**Screening of films with (0001) faces that contain germanium for a target density of states near the Fermi level**

Calculations with PBEsol in GPAW are used to find, among 12 films with (0001) faces that contain germanium, a crystal whose density of states near the Fermi level equals 0.488 states/eV per atom to within 0.010 states/eV per atom. Only one candidate is calculated at a time.

The mean nearest-neighbour distance of each candidate, known from earlier calculations, is listed in the following table.

| candidate | crystal structure | film | mean nearest-neighbour distance (Å) |
|---|---|---|---|
| Ta5Ge6As4(0001) | – | 11 Å, As at the surface | 2.6356 |
| GePb(0001) | – | 12 Å, Ge at the surface | 3.0438 |
| NbGe2(0001) | P6_222 | 11.3 Å | 2.6238 |
| Ge(0001) | P6_3/mmc | 7.4 Å | 2.7705 |
| Ga2Pt2Ge(0001) | – | 10 Å, Ge at the surface | 2.5788 |
| TaGeAs(0001) | – | 9 Å, As at the surface | 2.6374 |
| TaGe2(0001) | – | 11 Å, Ge at the surface | 2.6048 |
| Fe3Ge(0001) | P6_3/mmc | 4.2 Å | 2.4486 |
| Ta5Si4Ge6(0001) | – | 11 Å, Si at the surface | 2.5777 |
| TaAlGe(0001) | – | 9 Å, Al at the surface | 2.6359 |
| VGe2(0001) | P6_222 | 10.9 Å | 2.5316 |
| TaSiGe(0001) | P3_212 | 8.9 Å | 2.5942 |

The choice of the next candidate was guided by earlier results for films with (0001) faces that contain germanium, according to which the density of states near the Fermi level mostly falls as the mean nearest-neighbour distance rises.

For TaSiGe(0001), the first candidate, the density of states near the Fermi level is calculated to be 0.705 states/eV per atom. With the result above the target, Ge(0001) is selected next for its larger mean nearest-neighbour distance of 2.7705 Å. This yields 0.493 states/eV per atom. This is within the tolerance of the target, 0.488 states/eV per atom, and this crystal is therefore identified as the one sought. The search ended after two runs.